**Finding the biaxial strain in the (001) plane that gives PtS (P4_2/mmc) its target mean nearest-neighbour distance**

This memo tracks a search: for PtS (P4_2/mmc), what biaxial strain in the (001) plane brings the mean nearest-neighbour distance to 2.3171 Å within 0.0006 Å? Each run uses PET-MAD-S 1.6 in UPET 0.3.1. For this study, runs are limited to -0.75, 0, +0.75 and +1.5 %, with nothing in between.

First up is 0 %, giving 2.3207 Å.
So far the result is too high. We know that stretching a crystal usually moves its atoms apart, so that points to -0.75 % as the next setting. It gives 2.3173 Å.
The search ends here, since this is within the tolerance. Total: two runs.